**Searching crystals of space group P-3m1 for a target basal-plane thermal expansion coefficient at 300 K**

Among 10 crystals of space group P-3m1, we search for a basal-plane thermal expansion coefficient at 300 K of 18 ×10⁻⁶/K, with a tolerance of 1 ×10⁻⁶/K. The basal-plane thermal expansion coefficient at 300 K is calculated for one candidate after another, with PET-OMAD-S in UPET. For each candidate, the Debye temperature is already known from earlier calculations. The table shows these values.

```json
[
  {"candidate": "Sr2CaBi2", "elastic Debye temperature (K)": 150.0},
  {"candidate": "WMoC2", "elastic Debye temperature (K)": 683.3},
  {"candidate": "InAg2Au", "elastic Debye temperature (K)": 202.5},
  {"candidate": "CaBe2As2", "elastic Debye temperature (K)": 439.4},
  {"candidate": "SrMg2Sb2", "elastic Debye temperature (K)": 260.2},
  {"candidate": "Al3Ni2", "elastic Debye temperature (K)": 586.5},
  {"candidate": "CuPdSb2", "elastic Debye temperature (K)": 228.4},
  {"candidate": "IrRu", "elastic Debye temperature (K)": 453.5},
  {"candidate": "Y2O3", "elastic Debye temperature (K)": 413.9},
  {"candidate": "TaMoC2", "elastic Debye temperature (K)": 627.1}
]
```

The choice was guided by earlier results for crystals of space group P-3m1. In that group, those with a higher Debye temperature mostly have a smaller basal-plane thermal expansion coefficient at 300 K.

The search begins with IrRu. Its basal-plane thermal expansion coefficient at 300 K is 7 ×10⁻⁶/K. This is too low. So we pick a crystal with a lower Debye temperature: InAg2Au, with 202.5 K. It gives 29 ×10⁻⁶/K. This is too high. So we pick a crystal with a higher Debye temperature: CaBe2As2, with 439.4 K. It gives 12 ×10⁻⁶/K. A straight line through the last two results puts the target at a Debye temperature of about 355.8 K. Of the crystals left, Y2O3 comes closest, at 413.9 K. It gives 8 ×10⁻⁶/K. For Y2O3, the result went the wrong way. The rule of thumb does not hold here. The Debye temperature alone does not decide the result. The search goes on. Since the result is too low, we look for a lower Debye temperature. CuPdSb2 has 228.4 K. Its result is 18 ×10⁻⁶/K. This is within the tolerance. So this crystal is the one, found after five runs.